A screen of crystals of four elements for a given effective electron mass

Target: an effective electron mass of 0.34 mₑ ± 0.01 mₑ, sought among 11 crystals of four elements. Each candidate is a separate r2SCAN calculation in the unnamed code.

Values of minimum direct gap from earlier calculations are listed for every candidate below.

| candidate | minimum direct gap (eV) |
|---|---|
| GaInCdTe4 (I-4) | 1.5 |
| MgZn2WO6 (I4/m) | 2.3 |
| SiGeSnO6 (P1) | 3.8 |
| Ca4BiPO (I4mm) | 1.6 |
| Ca2HfSnO6 (C2/m) | 4.8 |
| KLaSn2O6 (P4/mmm) | 2.9 |
| Zn2Cd2SeS3 (R3m) | 1.6 |
| AlGa2In2P5 (R3m) | 1.3 |
| Sc2GaInO6 (P-6m2) | 3.2 |
| Cd3TeSeS (Imm2) | 1.0 |
| SiGeSnN4 (Cm) | 1.6 |

Earlier work on crystals of four elements suggests that their minimum direct gaps and effective electron masses mostly rise together, a larger minimum direct gap going with a larger effective electron mass. That guided the selection here.

1. Sc2GaInO6 is calculated first and gives 0.43 mₑ.
2. As the result exceeds the target, the next candidate has a smaller minimum direct gap. MgZn2WO6 (2.3 eV) yields 0.34 mₑ.

That matches 0.34 mₑ closely enough, so the search stops after two runs.